This section describes how I searched 14 crystals of space group C2/m for a mean nearest-neighbour distance of 1.9276 Å (within 0.0300 Å), computing the mean nearest-neighbour distance for each candidate in turn with r2SCAN in VASP.

Each candidate's mean atomic mass is known in advance, as shown in the table below.

| candidate | mean atomic mass (u) |
|---|---|
| Y2C3N6 | 27.1 |
| AlGa3Cu4O8 | 38.6 |
| ZrAlW2C4 | 66.7 |
| TiPt2SnS8 | 67.8 |
| Na2MnO3 | 24.8 |
| TaFeO4 | 50.1 |
| Hf6Al2CN | 115.1 |
| IrRu3O8 | 52.0 |
| Ti3NbO8 | 30.4 |
| ZnCd5Te6 | 116.1 |
| AlCuIr | 94.2 |
| FeSe4 | 74.3 |
| TaW6 | 183.4 |
| Zr2CN | 52.1 |

Among crystals of space group C2/m, a higher mean atomic mass has mostly gone with a larger mean nearest-neighbour distance in earlier results, and I chose candidates accordingly. For the first candidate, AlCuIr, the calculation gives 2.5029 Å. To bring the result down, I turned to Y2C3N6, which has a lower mean atomic mass of 27.1 u. Its result is 1.4259 Å. A straight line through the last two results puts the target at a mean atomic mass of about 58.4 u. Of the remaining candidates, Zr2CN comes nearest (52.1 u), and it gives 2.3087 Å. Drawing a straight line through the two most recent results gives a mean atomic mass of roughly 41.3 u. I therefore calculated AlGa3Cu4O8 (38.6 u), the nearest candidate left, and obtained 1.8846 Å. The value is below the target. Moving to a higher mean atomic mass, I calculated TaFeO4, whose mean atomic mass is 50.1 u, and found 1.9085 Å. The search therefore ends here, with this crystal as the one sought.